Among 13 films with (11-20) faces, we look for an ionisation energy of 5.89 eV, allowing 0.07 eV. Candidates are calculated one after another with HSE06@PBE in GPAW 26.7.0. Structural relaxation was done separately, with PBEsol. From earlier calculations, the candidates have the following values of band gap.

<table>
<tr><th>candidate</th><th>crystal structure</th><th>film</th><th>band gap (eV)</th></tr>
<tr><td>Li4NCl(11-20)</td><td>R-3m</td><td>3.6 Å</td><td>1.90</td></tr>
<tr><td>MgZnO2(11-20)</td><td>P3m1</td><td>8.2 Å</td><td>3.90</td></tr>
<tr><td>AlInTeC(11-20)</td><td>R3m</td><td>3.9 Å</td><td>2.15</td></tr>
<tr><td>GaInAsP(11-20)</td><td>–</td><td>8 Å, As at the surface</td><td>2.06</td></tr>
<tr><td>GaAlAs2(11-20)</td><td>R3m</td><td>12.0 Å</td><td>1.55</td></tr>
<tr><td>SnPbTe2(11-20)</td><td>R-3m</td><td>9.0 Å</td><td>1.02</td></tr>
<tr><td>AlIn2P3(11-20)</td><td>P3m1</td><td>8.1 Å</td><td>2.06</td></tr>
<tr><td>AlBN2(11-20)</td><td>P3m1</td><td>10.0 Å</td><td>3.80</td></tr>
<tr><td>ZnHgSeS(11-20)</td><td>R3m</td><td>8.1 Å</td><td>2.11</td></tr>
<tr><td>Al2GaAs3(11-20)</td><td>P3m1</td><td>8.0 Å</td><td>1.71</td></tr>
<tr><td>MgSiN2(11-20)</td><td>P3m1</td><td>10.8 Å</td><td>2.99</td></tr>
<tr><td>SnPbSeS(11-20)</td><td>R3m</td><td>6.3 Å</td><td>0.63</td></tr>
<tr><td>GeSiC2(11-20)</td><td>R3m</td><td>6.3 Å, H-capped</td><td>3.50</td></tr>
</table>

Among films with (11-20) faces, a larger band gap has mostly gone with a higher ionisation energy in earlier results. We use this to pick candidates.

1. The first result, for Li4NCl(11-20), is 3.65 eV.
2. The result is below the target. Next is MgZnO2(11-20), with a larger band gap of 3.90 eV, giving 7.21 eV.
3. Drawing a straight line through the latest two results gives a band gap of about 3.16 eV. We calculate MgSiN2(11-20) (2.99 eV) and obtain 5.49 eV.
4. The last two results point, on a straight line, to a band gap of about 3.20 eV. The nearest remaining crystal is GeSiC2(11-20), with 3.50 eV, giving 5.47 eV.
5. For GeSiC2(11-20), the value went the wrong way despite its band gap, which shows that other factors matter too. The search goes on. Since the value falls short, we try AlBN2(11-20), whose band gap is larger at 3.80 eV. It gives 5.89 eV.

This is the crystal we were after, which completes the search.